## Screening crystals of space group P-3m1 by Fermi velocity

Which of 10 crystals of space group P-3m1 has a Fermi velocity of 4.3 ×10⁵ m/s, within 0.2 ×10⁵ m/s? We calculate the Fermi velocity for one candidate at a time with PBE in FLEUR.

The table gives the known mean atomic mass of each candidate.

```
candidate,mean atomic mass (u)
IrRu,146.6
CoPd,82.7
TiCuS2,43.9
NiCuSn2,89.9
MnCoTe2,92.3
NiPtSn2,122.8
MnCrBi2,131.2
ZrMoN2,53.8
MnCdTe2,105.6
In2AuSn,136.3
```

Among crystals of space group P-3m1, those with a higher mean atomic mass mostly have a higher Fermi velocity, according to earlier results. The search follows this. TiCuS2 is tried first. Its Fermi velocity is 3.2 ×10⁵ m/s. This lies below the target. We move to a higher mean atomic mass and pick ZrMoN2 (53.8 u). It gives 3.5 ×10⁵ m/s. The last two results, joined by a straight line, point to a mean atomic mass of about 80.2 u. Nearest among the remaining crystals is CoPd, with 82.7 u. Its result is 3.7 ×10⁵ m/s. The result falls short of the target, so a higher mean atomic mass is needed. NiCuSn2 has 89.9 u and gives 8.3 ×10⁵ m/s. No crystal was found. Judging by the results and the search rule, the wanted mean atomic mass lies between 82.7 u and 89.9 u. Every untried candidate falls outside this window. The nearest value came from CoPd, with 3.7 ×10⁵ m/s.